The strain along [001] under uniaxial stress at which TiMnSi2 (P2_1) attains a given uniaxial stress

To determine the strain along [001] under uniaxial stress at which TiMnSi2 (P2_1) attains a uniaxial stress of −1.91 GPa, within 0.20 GPa, a series of PET-OMat-S calculations was carried out in UPET. Only the settings -1, -0.5, +0.5 and +1 % can be examined, as the runs are restricted to these values.

At +0.5 %, the initial run yields 0.72 GPa. It is known that more stretching needs more tensile stress. As the result so far was too high, the search continued with −0.5 %, yielding −0.93 GPa. The straight line connecting the two latest results crosses the target at about −1.09 %, and the nearest available choice, −1 %, gives −1.85 GPa. That result falls within the tolerance, which brought the search to an end.